The goal is to find the strain along [001] under uniaxial stress at which the minimum direct gap of Al4GaAs5 (Cm) comes to 2.177 eV, give or take 0.008 eV. The tool for this is r2SCAN, run in VASP 6.6.1. Runs were possible at a fixed set of values, namely -3, -2, -1 and 0 %.

A first run at 0 % returns 2.207 eV. The first run sat at one end of the range of settings, and its result came out too high. That leaves settings on one side only. The next run, at -2 %, gives 2.127 eV. The last two runs define a straight line. It hits the target at roughly -0.7 %. At -1 %, the nearest setting, the value is 2.175 eV. That is within the tolerance, so the search ends here.